We seek the biaxial strain in the (0001) plane at which GaIn4Bi5 (R3m) has a mean nearest-neighbour distance of 2.9326 Å, to within 0.0009 Å. The answer comes from PBE calculations run in the unnamed plane-wave code. Runs can be carried out at 0, +0.75, +1.5 and +2.25 %, and at no other setting.

Starting at 0 %, the calculation returns 2.9140 Å. So far the value is too low. The relevant fact is that stretching a crystal usually moves its atoms apart. Accordingly, +0.75 % is tried next. Its result is 2.9231 Å. A straight line through the last two runs reaches the target at about +1.53 %. The nearest available setting is +1.5 %, which gives 2.9294 Å. Since the last step fell short, the setting is pushed further to +2.25 %. The result is 2.9330 Å. This result is within the tolerance. No further run is needed. An interpolation between the runs places the exact value of 2.9326 Å near +2.167 %.